Tuning the lattice parameter c of CdHgS2 (P3m1) by varying the share of S replaced by Br

A value of the share of S replaced by Br is looked for at which the lattice parameter c of CdHgS2 (P3m1) lies within 0.0100 Å of 6.7920 Å. The calculations are done in UPET with PET-OMat-S+D3(BJ). Runs are restricted to a fixed set of settings, namely 0, 5.56, 12.5 and 25 %.

A value of 6.9170 Å is found in the first run, which is made at 12.5 %. Here the result lies too high. To find out which way to go, a second run is needed, and it is made at 0 %. A value of 6.7889 Å is obtained. The target is therefore met within the tolerance, and the search ends here after two runs.